## Dependence of the density of CoPdSbAs (Pmm2) on biaxial strain in the (001) plane

Calculations with r2SCAN, performed in VASP, were used to establish at which biaxial strain in the (001) plane the density of CoPdSbAs (Pmm2) came to 8.83 g/cm³ within a tolerance of 0.02 g/cm³. Runs were possible only at the following settings: -2.4, -1.2, 0, +1.2 and +2.4 %.

Starting at -1.2 %, the calculation gave a value of 8.93 g/cm³.

The current value was too high, and because stretching a crystal usually lowers its density, the search turned to the side this implied. At 0 % the result was 8.84 g/cm³. This met the target of 8.83 g/cm³ within the tolerance, and no further runs were made.